Which pressure gives CaTaFePbO6 (F-43m) a maximum atomic spin moment of 2.27 μB, within 0.01 μB? Runs with LAK in VASP 6.6.1 settle it. Geometries come from an earlier relaxation with PBE. The available settings are 0, 3, 6, 9 and 12 GPa, and no others.

A first calculation at 0 GPa yields 2.01 μB. With the starting setting at one end of the range giving too low a value, all remaining candidates lie on one side. Running 6 GPa gives 2.14 μB.

A straight line through the last two runs reaches the target near 12.0 GPa. The nearest available setting is 12 GPa, which gives 2.27 μB. That meets the target 2.27 μB within the tolerance. Search complete after three runs.